Locating the biaxial strain in the (001) plane at which SnPbTeS (Pmm2) attains a given density

To establish the biaxial strain in the (001) plane that gives SnPbTeS (Pmm2) a density of 6.957 g/cm³ (tolerance 0.008 g/cm³), a series of LDA calculations was performed with VASP. Runs are available at -1, -0.5, 0, +0.5 and +1 % and at no other settings.

At 0 %, the initial run gave a value of 6.916 g/cm³. The next setting, -1 %, was selected on physical grounds: the value so far was too low, and stretching a crystal usually lowers its density. This run gave 6.996 g/cm³. A linear estimate based on the last two runs places the target near -0.51 %. We therefore calculated at -0.5 %, the closest available setting, and obtained 6.956 g/cm³. With this value inside the tolerance, the search was concluded.